The task is to find the strain along [001] under uniaxial stress at which SnPbTeSe (P4/mmm) has a uniaxial stress of 3.194 GPa, to within 0.400 GPa. The calculations use r2SCAN in VASP. The choice of settings is limited to -3, -1.5, +1.5 and +3 %.

We start at -1.5 % and obtain -2.005 GPa. So far the result is too low. We know that more stretching needs more tensile stress. This points to +3 % as the next setting, which gives 2.969 GPa. The deviation from the target of 3.194 GPa is within the tolerance, so no further runs are needed.